**Finding the strain along [110] under uniaxial stress that gives AlP (zinc blende) the wanted uniaxial stress**

For AlP (zinc blende), the uniaxial stress should come to 1.825 GPa, within 0.200 GPa, and the task is to find the strain along [110] under uniaxial stress that does this. Calculations are made with PBEsol in Quantum ESPRESSO. For reference, the settings that can be run are -1.6, -0.8, +0.8 and +1.6 %. Values in between cannot be computed directly.

First run: at −0.8 %, the value is −1.000 GPa.

So far the result is too low. It is known that more stretching needs more tensile stress. That points to +1.6 % as the next setting, and it gives 1.904 GPa. The target of 1.825 GPa is now met within the tolerance, so the search ends after two runs.